Target: an elastic constant C11 of 105.88 GPa (within 7.00 GPa) among 9 crystals that contain samarium. Candidates are calculated one at a time with MACE-MPA-0 using MACE.

Known formation energy of the candidates, from earlier calculations:

```
candidate  structure  formation energy (eV/atom)
SmZnSi        P4/nmm                     -0.5465
SmY        NiAs type                     -0.0082
SmTiSO2       P4/mmm                     -2.5226
SmYCuO4         I4mm                     -2.7928
SmAuSi        P4/nmm                     -0.6604
SmNiPtSi2       I4mm                     -0.8702
SmCuBiO4        I4mm                     -1.9745
LaSmCuO4        I4mm                     -2.7817
SmFeNiSn2      I-4m2                     -0.2878
```

Earlier results for crystals that contain samarium show that those with a higher formation energy mostly have a lower elastic constant C11. This trend guides the choice of candidates, and it applies only to crystals that contain samarium. First candidate: SmTiSO2, giving 283.11 GPa. The result exceeds the target. Next is SmY, whose formation energy is higher at -0.0082 eV/atom, and it gives 75.02 GPa. Drawing a straight line through the last two results gives a formation energy near -0.3811 eV/atom. SmFeNiSn2, with -0.2878 eV/atom, is the closest left and gives 97.91 GPa. By linear estimate from the last two results, the target lies near a formation energy of -0.3852 eV/atom. The closest remaining candidate, SmZnSi at -0.5465 eV/atom, gives 127.10 GPa. No untried candidate has a formation energy between -0.5465 eV/atom and -0.2878 eV/atom, the interval indicated by the search rule and the results obtained. The search stopped after four runs. Closest value: 97.91 GPa, for SmFeNiSn2.